Matching a target minimum optical phonon frequency across crystals of three elements

Which of 9 crystals of three elements has a minimum optical phonon frequency of 75.70 cm⁻¹, within 3.00 cm⁻¹? We calculate the minimum optical phonon frequency one candidate at a time with r2SCAN in the unnamed code. For each candidate, we already know the volume per atom from previous calculations. The table collects these values.

| candidate | volume per atom (Å³) |
|---|---|
| BaPd2As2 (P4/mmm) | 22.3 |
| W3P2C (R32) | 13.1 |
| ZnAgPt2 (Pmmm) | 15.2 |
| In5Sb3P2 (R3m) | 31.3 |
| SiGe3O8 (Pmmm) | 8.9 |
| AlGa2N3 (Imm2) | 11.0 |
| CaCd3O4 (Pm-3m) | 13.2 |
| LaLuO3 (P-6m2) | 20.0 |
| Si2GeC (P3m1) | 15.2 |

Earlier results for crystals of three elements suggest a rule of thumb. If the volume per atom is larger, the minimum optical phonon frequency is mostly lower, and this steers the search.

The first candidate is SiGe3O8, and its minimum optical phonon frequency comes out as 148.60 cm⁻¹. This is too high, so we move to a crystal with a larger volume per atom: LaLuO3, with 20.0 Å³. It gives 80.51 cm⁻¹. A straight line through the last two results puts the target at a volume per atom of about 20.8 Å³. Of the crystals left, BaPd2As2 comes nearest, with 22.3 Å³. It gives 74.57 cm⁻¹. This crystal meets the target of 75.70 cm⁻¹, so the search ends after three runs.